Calculations with PBEsol in Quantum ESPRESSO 7.5 are used to locate the strain along [100] under uniaxial stress at which Ga2AsP (Cm) has a density of 4.732 g/cm³, within 0.006 g/cm³. Calculations are available only at -1.5, 0, +1.5 and +3 %.

The first run, at 0 %, gives 4.771 g/cm³. So far the value is too high. It is known that stretching a crystal usually lowers its density. The next run accordingly used +1.5 % and obtained 4.734 g/cm³. This meets the target 4.732 g/cm³ within the tolerance, and no further run is needed.